I wanted to find out which of 8 crystals of space group Imm2 had a band gap of 1.3 eV, within 0.1 eV. The candidates were calculated one at a time with PW91 in Quantum ESPRESSO. The atomic positions and cell shapes came from an earlier relaxation with r2SCAN. Before the search began, the mean atomic mass of each candidate was known. It is given below.

```
candidate,mean atomic mass (u)
YScAlN3,34
Si2Ge3Sn,65
YAlInN3,45
AlWMo2,101
YScInN3,48
ScAlInN3,38
YScGaN3,41
AlW2Mo,123
```

Earlier results for crystals of space group Imm2 showed that those with a higher mean atomic mass mostly had a smaller band gap, and this was used to guide the choice of candidates.

For the first candidate, Si2Ge3Sn, the band gap was 0.3 eV. To bring the value up, a candidate with a lower mean atomic mass was needed. The choice was ScAlInN3, at 38 u, and its result was 1.9 eV. A linear estimate from the last two results placed the target at a mean atomic mass of about 48 u. The nearest candidate left was YScInN3 (48 u), which gave 1.2 eV. This identified the crystal that had been sought, so no more candidates were checked.